Using MACE-MPA-0 in MACE, we look for the share of Sn replaced by Ge that brings the lattice parameter a of MgSn3O4 (single layer) to 5.290 Å, within 0.010 Å. The set of possible runs is fixed: 0, 33.3, 66.7 and 100 %.

At 100 %, the first value obtained is 5.246 Å. The first setting tried sits at the edge of the range, and the result was too low. Only settings on one side are left to try. 66.7 % comes next and yields 5.317 Å. The search ends without a match. 66.7 % and 100 % are adjacent settings whose results bracket 5.290 Å, yet both fall outside the tolerance. 66.7 % comes closest, giving 5.317 Å. Interpolating linearly between them puts the target at roughly 79 %.